Matching a target work function within films with (10-10) faces that contain nickel

The task is to find, among 14 films with (10-10) faces that contain nickel, one with a work function of 4.71 eV ± 0.04 eV. The candidates are calculated one after another with PBEsol in the unnamed code.

Earlier calculations have already determined the mean nearest-neighbour distance of each candidate. These values are listed here.

| candidate | crystal structure | film | mean nearest-neighbour distance (Å) |
|---|---|---|---|
| NiPd(10-10) | R-3m | 6.1 Å | 2.460 |
| Co3Ni2Ir(10-10) | P-3m1 | 8.8 Å | 2.414 |
| TiGaNi(10-10) | P-62m | 17.4 Å | 2.457 |
| Fe3Co3NiPd2(10-10) | P31m | 3.8 Å | 2.384 |
| Y3Ga3Ni2Pt4(10-10) | – | 11 Å, Ni at the surface | 2.584 |
| FeNi(10-10) | R-3m | 5.7 Å | 2.413 |
| Cr3Fe4Ni2(10-10) | – | 10 Å, Ni at the surface | 2.358 |
| Mg3NiO4(10-10) | – | 12 Å, Ni at the surface | 1.946 |
| InNi3(10-10) | P6_3/mmc | 13.7 Å | 2.474 |
| Ni2Cu7(10-10) | P-31m | 11.2 Å | 2.439 |
| MgGa3Ni4(10-10) | R-3m | 3.6 Å | 2.363 |
| Ni6Ge2P(10-10) | P-62m | 21.2 Å | 2.271 |
| HfGaNi(10-10) | P-62m | 5.9 Å | 2.514 |
| Nb2Al3Ni(10-10) | P6_3/mmc | 8.9 Å | 2.553 |

For films with (10-10) faces that contain nickel, earlier results suggest that a larger mean nearest-neighbour distance usually comes with a smaller work function, so the choice follows that trend.

The calculation for Y3Ga3Ni2Pt4(10-10), the first candidate, gives a work function of 3.46 eV. The value is too low. Moving to a smaller mean nearest-neighbour distance, we calculate Ni6Ge2P(10-10), whose mean nearest-neighbour distance is 2.271 Å, and obtain 4.86 eV. Joining the last two results by a straight line gives a mean nearest-neighbour distance of about 2.305 Å for the target. Among those left, Cr3Fe4Ni2(10-10) is closest, at 2.358 Å, and it gives 5.05 eV. The rule of thumb fails for Cr3Fe4Ni2(10-10), whose result moved away from the target. The mean nearest-neighbour distance is a guide, not a complete description, and further candidates are needed. A candidate with a larger mean nearest-neighbour distance should bring the value down. The next one is TiGaNi(10-10), whose mean nearest-neighbour distance is 2.457 Å, and it gives 4.32 eV. A linear estimate places the target near a mean nearest-neighbour distance of 2.404 Å. The next candidate is FeNi(10-10) (2.413 Å), the closest of those remaining, with a result of 4.70 eV. Its result lies within the tolerance, so this is the crystal that was looked for.